Among 14 point defects in crystals that contain gallium, a crystal is sought whose maximum gap near the Fermi level equals 3.7 eV to within 0.1 eV. Candidates are calculated one after the other with PBE in VASP. Earlier calculations provide the distance to the site's neighbours for each candidate, as given in the following table.

| candidate | crystal structure | defect | mean distance to neighbours (Å) |
|---|---|---|---|
| AlGa2SbAs2 | Cm | Ge-doped, cell of 36 atoms | 2.494 |
| AlGa3In4N8 | Pm | Sn-doped, cell of 32 atoms | 2.116 |
| Al5GaP6 | C222 | 10% Si | 2.309 |
| AlGa2As3 | Imm2 | Zn-doped, cell of 30 atoms | 2.469 |
| ScAlGa2N4 | P3m1 | Zn-doped, cell of 32 atoms | 2.071 |
| Al2Ga2SiO8 | C2/m | Ge-doped, cell of 26 atoms | 1.905 |
| GaAs | zinc blende | Si-doped, cell of 32 atoms | 2.410 |
| GaAl3As4 | Pm | 8.33% Ge | 2.541 |
| GaAlP2 | P-4m2 | In-doped, cell of 32 atoms | 2.533 |
| GaPO4 | I-4 | V-doped, cell of 30 atoms | 1.718 |
| ScAlGaInS6 | R3 | Sn-doped, cell of 40 atoms | 2.631 |
| GaAl3N4 | Pm | C-doped, cell of 32 atoms | 1.977 |
| Al5GaN6 | P3m1 | 16.7% C | 2.013 |
| Al4GaN5 | R3m | 5% O | 1.980 |

Within point defects in crystals that contain gallium, earlier results show a smaller maximum gap near the Fermi level mostly accompanying a larger distance to the site's neighbours, which guides the selection. The first candidate is Ge-doped AlGa2SbAs2, whose maximum gap near the Fermi level comes out as 0.3 eV. This is too low, so a crystal with a smaller distance to the site's neighbours is taken next: V-doped GaPO4, whose distance to the site's neighbours is 1.718 Å. It gives 3.7 eV. This crystal is the one looked for, and no further candidates need to be examined.